## Screening crystals of space group P-4m2 by their effective electron mass

Our question is which of 10 crystals of space group P-4m2 has an effective electron mass equal to 0.7 mₑ, within a tolerance of 0.1 mₑ. We answer it by calculating one candidate at a time, with r2SCAN in VASP. We start from earlier calculations, which provide the band gap of each candidate. The following table summarizes them.

\begin{tabular}{lr}
\hline
candidate & band gap (eV) \\
\hline
AlGaIn2Sb4 & 0.4 \\
Cd2SeS & 1.2 \\
ZrTiCo2Sb2 & 1.1 \\
Cd2TeSe & 0.9 \\
CsKCdSe2 & 1.2 \\
YGaAs2 & 0.3 \\
Cs3RbAg2Bi2F12 & 3.0 \\
CsRb3Ag2Bi2F12 & 2.9 \\
AlInSbP & 0.5 \\
CsKMgSe2 & 2.0 \\
\hline
\end{tabular}

For crystals of space group P-4m2, earlier results suggest a simple rule: where the band gap is larger, the effective electron mass is mostly larger as well. We let this rule guide the search. A first calculation is made for CsKMgSe2. The result is 0.3 mₑ. Since the value is too low, the next candidate should have a larger band gap. We take CsRb3Ag2Bi2F12 (2.9 eV) and find 0.7 mₑ. Since the value lies within the tolerance, this is the crystal we set out to find. In total the search required two runs.